The question is at which share of Br replaced by I the mean nearest-neighbour distance of AgBr (rock salt) reaches 2.8851 Å, within 0.0030 Å. I answered it with PBEsol calculations in VASP 6.6.1. The settings available are 0, 25, 50, 75 and 100 %. No other values can be run.

The first run, at 50 %, gives 2.8950 Å. Too high, but a single run doesn't show the trend. A second run at 100 % gives 2.9920 Å. That step went the wrong way, so the next run is on the other side, at 25 %. It gives 2.8796 Å. This is a case where the available settings are simply too coarse. The results for the neighbours 25 % and 50 % bracket 2.8851 Å, but neither is within tolerance. The nearest is 25 %, at 2.8796 Å. A straight-line interpolation between the two suggests about 34 %.